We seek the biaxial strain in the (0001) plane at which CaMgTe2 (P3m1) has a minimum direct gap of 2.215 eV, to within 0.030 eV, and we use revPBE in Quantum ESPRESSO to find it. The crystal structures used here come from an earlier relaxation with PBEsol. The calculations cover only the settings 0, +1.2, +2.4 and +3.6 %.

At +3.6 %, the starting point, the calculation yields 2.006 eV.

The search begins at one end of the available settings. The result lies below the target, which points the search inward. The run with +2.4 % follows and gives 2.204 eV. The value falls within the tolerance, which concludes the search.